**Search among crystals of the Cu3Au type that contain palladium for a given bulk modulus**

Candidates are 13 crystals of the Cu3Au type that contain palladium. Want bulk modulus at 212.9 GPa, within 7.0 GPa. PBEsol in Quantum ESPRESSO, one at a time.

Below is the formation energy for every candidate, taken from earlier calculations.

<table>
<tr><th>candidate</th><th>formation energy (eV/atom)</th></tr>
<tr><td>PdPt3</td><td>-0.0246</td></tr>
<tr><td>Pd3Ru</td><td>0.2088</td></tr>
<tr><td>AuPd3</td><td>-0.0504</td></tr>
<tr><td>TiPd3</td><td>-0.6789</td></tr>
<tr><td>Au3Pd</td><td>-0.0731</td></tr>
<tr><td>Cu3Pd</td><td>-0.0971</td></tr>
<tr><td>PdRu3</td><td>0.2398</td></tr>
<tr><td>Mg3Pd</td><td>-0.3406</td></tr>
<tr><td>Pd3Sn</td><td>-0.5470</td></tr>
<tr><td>Cd3Pd</td><td>-0.2328</td></tr>
<tr><td>Pd3Rh</td><td>0.0838</td></tr>
<tr><td>ScPd3</td><td>-0.8681</td></tr>
<tr><td>Ni3Pd</td><td>0.0328</td></tr>
</table>

We pick using a trend seen before in crystals of the Cu3Au type that contain palladium. Those with a higher formation energy mostly have a higher bulk modulus. The trend is not assumed beyond crystals of the Cu3Au type that contain palladium.

Started with Pd3Sn. Got 179.9 GPa. Too low a result points to a higher formation energy, and Mg3Pd, at -0.3406 eV/atom, is calculated next, yielding 67.3 GPa. Mg3Pd does not follow the rule. Other factors besides formation energy matter. Going on. Under target, so higher formation energy next. Candidate PdRu3, formation energy 0.2398 eV/atom. Result: 309.2 GPa. Linear estimate: formation energy near 0.0087 eV/atom. Nearest remaining candidate is Ni3Pd, at 0.0328 eV/atom. Got 218.8 GPa. That matches the target of 212.9 GPa. This is the crystal we looked for.